Target: minimum direct gap of InAlN2 (P3m1) equal to 1.241 eV within 0.010 eV, varying pressure. Method LDA, code PySCF. All calculations use structures relaxed previously with PBEsol. The setting can only take the values 0, 5, 10, 15 and 20 GPa.

The initial calculation at 0 GPa gives 1.023 eV. Result of the first run is too low, and it was taken at the outermost setting. The search therefore continues on the only side left, with 5 GPa, giving 1.109 eV. A straight-line estimate through the last two runs gives about 12.7 GPa. Running the nearest setting, 15 GPa, yields 1.242 eV. This meets the target within the tolerance. Total: three runs.